It is to be found which of 13 crystals of two elements reaches a band gap of 12.7 eV to within 0.4 eV. For this, GLLB-SC calculations in GPAW are run on one candidate at a time. Before the values were calculated, the structures were relaxed with PBEsol.

Known values of the mean atomic mass are available for every candidate, as listed here.

\begin{tabular}{lrr}
\hline
candidate & structure & mean atomic mass (u) \\
\hline
Y2O3 & P-3m1 & 45 \\
ZrO2 & P2\_1/c & 41 \\
TiO2 & Pbcn & 27 \\
SrH2 & Pnma & 30 \\
Ge3N4 & P31c & 39 \\
Rb2O & antifluorite & 62 \\
MgF2 & rutile & 21 \\
CdS & wurtzite & 72 \\
ScF3 & R-3c & 25 \\
Na2S & P6\_3/mmc & 26 \\
CaF2 & fluorite & 26 \\
Sc2O3 & R3m & 28 \\
K3Bi & Fm-3m & 82 \\
\hline
\end{tabular}

In choosing candidates, use is made of earlier results for crystals of two elements, in which a smaller band gap was mostly found where the mean atomic mass was higher.

A first calculation was made for Ge3N4, giving 3.7 eV.

The value is too low. The search moves to a lower mean atomic mass. For MgF2, with 21 u, the result is 12.7 eV.

The result matches the target, 12.7 eV, and this crystal is accepted. The search is completed after two runs.